We look for the biaxial strain in the (001) plane that brings the mean nearest-neighbour distance of KNi2Se2 (I4/mmm) to 2.5388 Å, within 0.0005 Å, using PBEsol calculations in Quantum ESPRESSO. We can compute the crystal only at 0, +0.8, +1.6 and +2.4 %.

At +2.4 %, the calculation returns 2.5495 Å.

The value so far is too high. Since stretching a crystal usually moves its atoms apart, the next run moves to +1.6 %, which gives 2.5457 Å.

Drawing a straight line through the two latest points puts the target near +0.15 %. At 0 %, the nearest setting we can use, the value is 2.5391 Å.

That meets the target of 2.5388 Å within the tolerance, so no further runs are needed.

For reference, the table gathers all of these runs in the order they happened.

| strain (%) | mean nearest-neighbour distance (Å) |
|---|---|
| 2.4 | 2.5495 |
| 1.6 | 2.5457 |
| 0 | 2.5391 |